Calculations with PBEsol in Quantum ESPRESSO 7.5 were used to establish the biaxial strain in the (001) plane at which SiC (zinc blende) attained a maximum zone-centre phonon frequency without LO shift of 783.7 cm⁻¹, with a tolerance of 0.9 cm⁻¹. The grid of settings comprised -0.5, 0, +0.5 and +1 % only.

Starting at 0 %, we obtained 789.0 cm⁻¹. Since the value was above the target and one run gave no indication of direction, a second calculation was performed at -0.5 %, yielding 796.5 cm⁻¹. From the last two points, a linear estimate put the target at roughly +0.35 %. The closest setting, +0.5 %, was used next and gave 783.9 cm⁻¹. With this result inside the tolerance, the search ended.